Finding the pressure that gives ScInAsCl (R3m) a chosen volume per atom

Which pressure brings the volume per atom of ScInAsCl (R3m) to 25.629 Å³, give or take 0.300 Å³? Runs with r2SCAN+rVV10 in VASP 6.6.1 settle it. The available runs cover 0, 2, 4 and 8 GPa and nothing in between.

We start at 0 GPa and obtain 29.100 Å³. The value so far is too high. Since pressure lowers the volume per atom, the next setting to try is 2 GPa, which gives 27.192 Å³. A linear estimate from the last two results points to about 3.6 GPa. We run the nearest available setting, 4 GPa, and get 25.738 Å³. With the target reached within the tolerance, no further runs are needed. In total the search took three runs.

All of the runs discussed above are gathered here in the order they were performed.

| pressure (GPa) | volume per atom (Å³) |
|---|---|
| 0 | 29.100 |
| 2 | 27.192 |
| 4 | 25.738 |